This search runs through 15 crystals that contain silver, one calculation at a time, until one has a mean nearest-neighbour distance of 2.80 Å, within 0.02 Å. All calculations use PBEsol in VASP. Each candidate comes with a known mean atomic mass, as listed here.

```
candidate           mean atomic mass (u)
YAgTe2 (P3m1)                        113
Ga3Ag (Cmmm)                          79
CoCu3Ag (Imm2)                        71
ScAgPt3O8 (R3m)                       67
In2CuAgSe4 (I-4)                      90
InAg3Au3Sn (P3m1)                    144
In2Ag2TeSe3 (Fmm2)                   101
Ni3Ag3Sn2 (P-4m2)                     92
Cu2AgAsS4 (I-4)                       55
In2Ni3Ag3 (Pm)                        91
CdAg2HgAs2S6 (P1)                     73
Na3AgF4 (Pm-3m)                       32
Ti3Ag (Cu3Au type)                    63
Cd3Ag3Sn2 (Pmm2)                     112
VAgS2 (R-3m)                          56
```

The choice of candidates is guided by what earlier results show for crystals that contain silver: a higher mean atomic mass usually comes with a larger mean nearest-neighbour distance. We start with CoCu3Ag. Its mean nearest-neighbour distance is 2.49 Å. To bring the value up toward the target, we take In2Ag2TeSe3, with a higher mean atomic mass of 101 u. Its result is 2.62 Å. A straight line through the last two results puts the target at a mean atomic mass of about 143 u. Of the candidates left, InAg3Au3Sn comes nearest (144 u), and it gives 2.91 Å. The result is above the target. Turning to a crystal with a lower mean atomic mass, we pick YAgTe2 (113 u) and get 2.81 Å. That result lies within the tolerance, which makes this crystal the one being sought. The search ends after four runs.